Heat capacity at 300 K of KCl (rock salt) as a function of share of Cl replaced by H

Calculations with PBEsol in VASP 6.6.1 are used to find the share of Cl replaced by H at which the heat capacity at 300 K of KCl (rock salt) comes to 25.7 J/(K·mol of atoms), allowing a deviation of 0.2 J/(K·mol of atoms). Only the settings 0, 25, 50 and 75 % are accessible to calculation.

At 25 %, the starting point, the result is 25.2 J/(K·mol of atoms). Being too low, this value calls for a second run, since the direction of change cannot be inferred from one result. At 75 % the value is 22.2 J/(K·mol of atoms). Since the result departed further from the target, the setting is moved the other way, to 0 %, which yields 25.6 J/(K·mol of atoms). This result agrees with the target of 25.7 J/(K·mol of atoms) within the tolerance, and the search ends after three runs.